Our aim is a minimum direct gap of 1.640 eV for K2S2ClO4F (Pm), within 0.007 eV, by choosing the strain along [100] under uniaxial stress. We find the right setting through LDA calculations done with GPAW. The crystal structures used here had been relaxed beforehand with PBEsol. For this question, results are available only for -3, -2, -1 and 0 %.

At 0 %, the first calculation yields 1.779 eV.

Too high at the first, end-of-range setting. That leaves settings on one side only. The next, -1 %, gives 1.734 eV.

A straight line through the last two runs reaches the target at about -3.1 %. The nearest setting available is -3 %, which gives 1.644 eV.

That lies close enough to the target of 1.640 eV, and the search is complete after three runs.